Selection by defect formation energy among point defects in crystals that contain tantalum

The defect formation energy of 8 point defects in crystals that contain tantalum is computed candidate by candidate at the PBEsol level in VASP until a value of −2.2 eV within 0.2 eV is obtained.

Earlier calculations provide the maximum shift of a host atom of every candidate, and these values are collected below.

| candidate | crystal structure | defect | max. shift of a host atom (Å) |
|---|---|---|---|
| Ti2TaNbB8 | Pmmm | B vacancy (site 2 of 2), cell of 23 atoms | 0.04 |
| Hf2TaNbC4 | P2/m | Ta vacancy, cell of 31 atoms | 0.09 |
| TaCrO4 | Cmmm | Cr-on-Ta antisite, cell of 24 atoms | 0.11 |
| TaNb5As6 | P-6m2 | As vacancy (site 3 of 3), cell of 35 atoms | 0.05 |
| TaW2N3 | R32 | N vacancy, cell of 23 atoms | 0.06 |
| HfTaCN | R3m | Hf-on-Ta antisite, cell of 28 atoms | 0.02 |
| Ta3Nb2CN4 | P3m1 | N-on-C antisite, cell of 40 atoms | 0.01 |
| Ta3Ag | Pm-3n | Ta-on-Ag antisite, cell of 32 atoms | 0.02 |

In previous results for point defects in crystals that contain tantalum, the maximum shift of a host atom and the defect formation energy tend to rise together, so a larger maximum shift of a host atom is taken to indicate a higher defect formation energy when candidates are selected. The search begins with the Ta vacancy in Hf2TaNbC4, for which a defect formation energy of 6.9 eV is calculated. Since this result is too high, a crystal with a smaller maximum shift of a host atom is selected next: the N-on-C antisite in Ta3Nb2CN4, with 0.01 Å, which gives −2.2 eV. The target of −2.2 eV is thus met by this crystal, and no further candidates were examined.